Goal: a mean nearest-neighbour distance of 2.289 Å for ZnCuS2 (P3m1), within 0.002 Å, by adjusting the biaxial strain in the (0001) plane. Calculations: r2SCAN, the unnamed code. The only settings available for runs are 0, +1, +2 and +3 %.

First run: 0 %, result 2.278 Å. The result so far is too low. Since stretching a crystal usually moves its atoms apart, I moved to +2 %, which gives 2.299 Å. From a linear estimate over the last two runs, the target should be near +1.0 %. The nearest setting I can use is +1 %: 2.288 Å. That is close enough to 2.289 Å, so I ended the search here.